Let us find the pressure at which K4ZnAs2 (R-3m) reaches a lattice parameter a of 5.5332 Å, to within 0.0090 Å. We try settings one at a time, calculating each with GPAW at the PBEsol level. The available settings are limited to 0, 0.5, 1 and 1.5 GPa.

As a starting point we take 0 GPa, which gives 5.6674 Å. With the result too high, we use a piece of physics: pressure usually shortens the lattice parameters. That puts the next setting at 1 GPa, and the calculation gives 5.5597 Å. The direction was right, so we continue further, to 1.5 GPa. The result is 5.5142 Å. Here the search runs out of settings. Between the neighbours 1 GPa and 1.5 GPa the result passes through 5.5332 Å, but neither lands within the tolerance. We report 1.5 GPa as the closest, with 5.5142 Å, and note that a straight line between the two results meets the target at about 1.29 GPa.